The formation energy of crystals that contain copper compared with a target value

A crystal with a formation energy of -0.3798 eV/atom, to within 0.0300 eV/atom, is to be found among 9 crystals that contain copper. Each candidate is calculated in turn with MACE-MPA-0 in MACE 0.3.16.

Earlier calculations provide the mean nearest-neighbour distance of every candidate. The values are shown below.

```
candidate    structure  mean nearest-neighbour distance (Å)
Ga2Cu2Te3S          Pc                               2.4681
BaNiCuAs2        I-4m2                               2.6177
Zn4Cd3CuO8          Cm                               2.0343
Cu3AgAu2Sn2       Amm2                               2.7962
ZrAlCu2        Heusler                               2.7037
CuRh2O4         spinel                               2.0375
CuIr2           I4/mmm                               2.6710
CdCu2SnTe4       I-42m                               2.6710
Al8Cu2AgPt        C222                               2.5965
```

Earlier results for crystals that contain copper show that those with a larger mean nearest-neighbour distance mostly have a higher formation energy. This was used to guide the choice of candidates.

For the first candidate, CdCu2SnTe4, a value of -0.2482 eV/atom is found. With the result too high, Al8Cu2AgPt is taken next, as its mean nearest-neighbour distance of 2.5965 Å is smaller. It gives -0.2496 eV/atom. The last value lies above the target. Moving to a smaller mean nearest-neighbour distance, Ga2Cu2Te3S (2.4681 Å) is calculated, and -0.3500 eV/atom is obtained. The target -0.3798 eV/atom is thereby met, so this crystal was taken as the one looked for.